We want to find, among 12 crystals of space group R3m, one with a volume per atom of 14.46 Å³ give or take 0.60 Å³. Each candidate is calculated in turn using GPAW with PBE.

Each candidate's mean atomic mass is available from the outset and is listed below.

| candidate | mean atomic mass (u) |
|---|---|
| GaCuAsBr | 72 |
| BaSrHf6O12 | 74 |
| MgCdS2 | 50 |
| CsGeBr3 | 89 |
| Si6GeSn | 45 |
| AlCuAg | 66 |
| ScInN2 | 47 |
| Cu4SnP10 | 46 |
| AlFeAs2O6 | 33 |
| ZrTaC2 | 74 |
| ZrAlSiC | 40 |
| ZnCdTeSe | 96 |

Earlier results for crystals of space group R3m show that those with a higher mean atomic mass mostly have a larger volume per atom. This guides which candidate to try next. We start with Si6GeSn, which gives 22.53 Å³. We need to come down, so we try AlFeAs2O6, whose mean atomic mass of 33 u is lower. The calculation gives 12.72 Å³. A linear estimate from the last two results points to a mean atomic mass of roughly 35 u. We take ZrAlSiC, at 40 u the nearest one left, and obtain 14.71 Å³. Since the value is within the tolerance, this is the crystal the search was meant to find.